The goal is a maximum zone-centre phonon frequency without LO shift of 531.23 cm⁻¹, within 30.00 cm⁻¹. We test 16 crystals that contain hafnium one by one, using PBE in GPAW. The table lists the volume per atom of each candidate, taken from earlier calculations.

\begin{tabular}{lrr}
\hline
candidate & structure & volume per atom (Å³) \\
\hline
ZrHf & WC type & 22.94 \\
HfSi & Cmmm & 17.82 \\
MgHfO3 & P4mm & 14.08 \\
HfNiGe & half-Heusler & 16.83 \\
Ba2HfTiO6 & Fm-3m & 13.97 \\
HfH2 & fluorite & 8.82 \\
ZrHfB2 & P4/mmm & 14.43 \\
HfTa3C4 & Pm-3m & 11.52 \\
HfC & rock salt & 12.63 \\
HfTi2C3 & I4/mmm & 11.11 \\
HfZnP2 & R3m & 23.05 \\
SrHfO3 & cubic perovskite & 14.36 \\
Hf5SiN8 & F-43m & 12.62 \\
HfSi2GeO8 & I-4m2 & 10.50 \\
HfSiC2 & P-4m2 & 13.33 \\
HfVO4 & P-4m2 & 10.47 \\
\hline
\end{tabular}

Earlier results for crystals that contain hafnium show that a larger volume per atom mostly goes with a lower maximum zone-centre phonon frequency without LO shift. This guides the choice.

First, HfSiC2: the maximum zone-centre phonon frequency without LO shift is 735.42 cm⁻¹.

This is too high, so a crystal with a larger volume per atom is next: HfNiGe, with 16.83 Å³. It gives 240.12 cm⁻¹.

A linear estimate from the last two results points to a volume per atom near 14.77 Å³. The closest remaining candidate is ZrHfB2 (14.43 Å³). Its result is 542.42 cm⁻¹.

The tolerance is met. The search is complete after three runs.